## Finding the pressure at which ScAlO3 (R3c) reaches a given lattice parameter c

The task is to determine at which pressure the lattice parameter c of ScAlO3 (R3c) comes to 13.11 Å within 0.01 Å. Each run is a PBEsol calculation in GPAW 26.7.0. Runs are available only at 0, 2.5, 5 and 7.5 GPa, and no intermediate settings may be used.

Starting at 0 GPa, we find 13.20 Å.

So far the value is too high. Since pressure usually shortens the lattice parameters, the next setting should lie on the side that corrects this, and we therefore try 2.5 GPa, which gives 13.11 Å.

That is close enough to 13.11 Å to meet the tolerance, and the search is therefore finished.